## Searching among crystals of space group R-3m for a crystal with a chosen density

Which of 14 crystals of space group R-3m has a density of 6.05 g/cm³, to within 0.40 g/cm³? The density is calculated for one candidate after another with PET-OMat-S in UPET. The mean atomic mass is already known for each candidate and is listed below.

| candidate | mean atomic mass (u) |
|---|---|
| CuSbTe2 | 110 |
| Zr3HfO8 | 48 |
| Ta6V7 | 111 |
| Mg3AlSi8 | 27 |
| Ti2Fe4SnC | 56 |
| Mn3Co4 | 57 |
| Co3IrW2 | 123 |
| MnFeCo3Pt3 | 109 |
| Hf3NbN4 | 86 |
| SiSn4 | 101 |
| ZrTi3N4 | 36 |
| FeCo2Pd4 | 86 |
| LiY3Hg2Pd2 | 111 |
| Mg2NCl | 25 |

Among crystals of space group R-3m, a higher mean atomic mass has mostly gone with a higher density in earlier results, and the choice here follows this.

The search begins with Ta6V7, which gives 11.69 g/cm³. Since the result is too high, Ti2Fe4SnC is chosen next for its lower mean atomic mass of 56 u, and it gives 7.66 g/cm³. Next, ZrTi3N4 is chosen, since its mean atomic mass of 36 u lies nearest to the 34 u given by a straight line through the last two results. It gives 5.89 g/cm³. Here the result is within the tolerance around the target 6.05 g/cm³, so this is the crystal sought.